The goal is a formation energy of 0.6873 eV/atom, within 0.0400 eV/atom. We test 10 crystals that contain carbon one by one, using LDA in the unnamed code.

Earlier calculations give the volume per atom of each candidate:

```
candidate    structure  volume per atom (Å³)
Si3SnC4          P-43m                11.328
MoC             P6_3mc                11.493
CaHfNi2C2        P-4m2                13.610
Hf2Sn2Pb3C3        R3m                20.331
NbWCN           Pmn2_1                10.329
VSnPbC            Pmm2                20.561
Si6Ge5C5            Cm                14.075
Si4Ge3C           P3m1                17.874
Mn6ZnGeC2       P4/mmm                10.305
WC             WC type                10.127
```

In earlier results for crystals that contain carbon, a higher formation energy mostly comes with a larger volume per atom. Candidates are chosen with this in mind.

The first candidate is MoC. Its formation energy comes out at 0.1455 eV/atom. Since this is too low, a crystal with a larger volume per atom is taken next: Si6Ge5C5, with a volume per atom of 14.075 Å³, which gives 0.4610 eV/atom. Since the value is too low, we try Si4Ge3C. Its volume per atom of 17.874 Å³ is larger. The result is 0.2795 eV/atom. The value for Si4Ge3C moved away from the target. Thus volume per atom is not the only factor. We go on. Since the value is too low, we try VSnPbC. Its volume per atom of 20.561 Å³ is larger. The result is 0.6734 eV/atom. This crystal matches the target of 0.6873 eV/atom. No further candidates are needed.